Aim of these runs: find the biaxial strain in the (0001) plane at which the mean nearest-neighbour distance of Si (P6_3/mmc) comes to 2.336 Å within 0.002 Å. Method: MACE-MPA-0, program: MACE. Runs are possible at -2.25, -1.5, -0.75 and 0 % only, so I have to work with those points.

Run 1, at 0 %, gives 2.368 Å. The value so far is too high. Since stretching a crystal usually moves its atoms apart, I moved to -0.75 %, which gives 2.357 Å. Drawing a straight line through the last two results, I expect the target near -2.18 %. I run the closest setting, -2.25 %, and get 2.335 Å. Close enough to 2.336 Å. I stop the search after three runs.